### Finding a crystal with a target estimated Vickers hardness among crystals that contain aluminium

Among 12 crystals that contain aluminium, we look for one whose estimated Vickers hardness comes to 4.17 GPa, with a tolerance of 0.07 GPa. We compute the estimated Vickers hardness candidate by candidate, using MACE-MPA-0 in MACE.

Earlier calculations give the formation energy of each candidate, as listed below.

| candidate | formation energy (eV/atom) |
|---|---|
| Al2In4B2Sb3As5 (Amm2) | −0.0048 |
| Al2GaInSb4 (Cm) | −0.1481 |
| AlGa3InAs5 (C2) | −0.3425 |
| AlGa2BAs4 (Cm) | −0.1615 |
| Al8In2SbAs4P5 (Cm) | −0.4394 |
| AlGa2In3As6 (Cm) | −0.2979 |
| AlGaIn4As6 (Cm) | −0.2841 |
| AlAs (zinc blende) | −0.4874 |
| Al3SbAs2 (P3m1) | −0.3486 |
| AlGa3InBP6 (P1) | −0.2980 |
| AlGa3SbAs3 (Amm2) | −0.2989 |
| Al5SbAs4 (R3m) | −0.4014 |

Among crystals that contain aluminium, a higher formation energy mostly goes with a lower estimated Vickers hardness, according to earlier results. This guides which candidate I pick next.

We begin the search with Al8In2SbAs4P5. Its estimated Vickers hardness comes out as 5.25 GPa. This is above the target, so we pick a crystal with a higher formation energy next: AlGaIn4As6, with a formation energy of −0.2841 eV/atom. It gives 3.54 GPa. Drawing a straight line through the last two points, we find the target at a formation energy of roughly −0.3413 eV/atom. We choose AlGa3InAs5, whose formation energy of −0.3425 eV/atom lies closest, and obtain 4.16 GPa. That is close enough to 4.17 GPa, and the search ends with this crystal.